The task is to find the pressure at which the volume per atom of Ni2HN (P-4m2) reaches 8.08 Å³, to within 0.03 Å³. Calculations with PBEsol in GPAW 26.7.0 are used to answer it. Runs are limited to 0, 4, 8 and 16 GPa, and no intermediate settings are available.

A first calculation at 4 GPa yields 7.89 Å³.

The result stands too low, and pressure lowers the volume per atom. On that basis 0 GPa is chosen next and gives 8.06 Å³. The value falls within tolerance, which concludes the search after two runs.